Finding a crystal with a chosen Fermi velocity among crystals that contain lanthanum

Which of these 13 crystals that contain lanthanum has a Fermi velocity of 4.320 ×10⁵ m/s, within 0.100 ×10⁵ m/s? I calculate the Fermi velocity one candidate at a time, with PBE in VASP 6.6.1. Earlier calculations give the volume per atom of each candidate:

| candidate | structure | volume per atom (Å³) |
|---|---|---|
| LaBi | NiAs type | 38.17 |
| LaInGe | P-6m2 | 26.58 |
| Li3La | Cu3Au type | 27.17 |
| LaAlGe | P-6m2 | 23.71 |
| LaGaCd | P-6m2 | 25.83 |
| LaGaGe | P-6m2 | 23.62 |
| La3In | Cu3Au type | 32.73 |
| LaAgAu | P-6m2 | 24.84 |
| La2ZnPt | P4/mmm | 25.66 |
| LaSm | R-3m | 37.08 |
| LaNiC2 | Amm2 | 14.01 |
| LaTm | WC type | 36.06 |
| LaH2 | fluorite | 15.07 |

For crystals that contain lanthanum, I know from earlier results that the Fermi velocity is mostly lower when the volume per atom is larger. I pick candidates accordingly.

1. I begin with La3In and get a Fermi velocity of 2.832 ×10⁵ m/s.
2. Below target. The next choice is LaAgAu, with a smaller volume per atom of 24.84 Å³, giving 4.389 ×10⁵ m/s.

That matches 4.320 ×10⁵ m/s, so the search ends here.